**Finding the biaxial strain in the (0001) plane that gives SnS2 (CdI2 type) a chosen in-plane stress**

In this example we search for a value of the biaxial strain in the (0001) plane. At that value, the in-plane stress of SnS2 (CdI2 type) should be −0.73 GPa, give or take 0.10 GPa. We use PBE+D3(BJ) in Quantum ESPRESSO for every run. Keep in mind that only a few settings are available. They are -1, -0.5, +0.5 and +1 %.

The first run is at −1 %. It gives −1.55 GPa.

The current value is too low. Here the physics helps, since more stretching needs more tensile stress. The next setting is therefore −0.5 %. It gives −0.77 GPa.

The result is close enough to the target of −0.73 GPa. We can stop the search now.